At what share of Zn replaced by Mg does ZnO (wurtzite) have a lattice parameter b of 5.693 Å, within 0.010 Å? Calculations with PBEsol in VASP answer this. Calculations are available only at the following settings: 0, 25, 50, 75 and 100 %.

Starting at 0 % yields 5.607 Å. Too low a value at the very first setting, which lies at one end of the range, leaves settings on one side only. Of these, 50 % is tried next and gives 5.612 Å. The last step went the right way but not far enough, so the next run goes further, to 75 %. It gives 5.663 Å. On a straight line through the previous two results the target falls at about 90 %. Running at 100 %, the nearest setting, gives 5.717 Å. Between 75 % and 100 %, which are neighbours among the available settings, the result passes through 5.693 Å, yet neither run lands within the tolerance. The search ends with 100 % as the closest, at 5.717 Å. Interpolating linearly gives about 89 %.